**Finding the strain along a shortest lattice vector under uniaxial stress at which ReMoTe2S2 (single layer) reaches a chosen film height**

The aim here is to find the strain along a shortest lattice vector under uniaxial stress at which the film height of ReMoTe2S2 (single layer) reaches 3.440 Å, within 0.007 Å. This is done with calculations using PET-OMAD-S in UPET. It should be kept in mind that runs are possible only at -2.4, -1.2, 0, +1.2 and +2.4 %.

The value at 0 %, the first setting tried, is 3.459 Å. The result lies above the target, but with only one run it is not clear which way to move. A second run at -2.4 % gives 3.677 Å. The result is further from the target than before. The next run is therefore at +1.2 %, on the other side, and gives 3.442 Å. With 3.442 Å at +1.2 %, the target is met, and the search ends after three runs.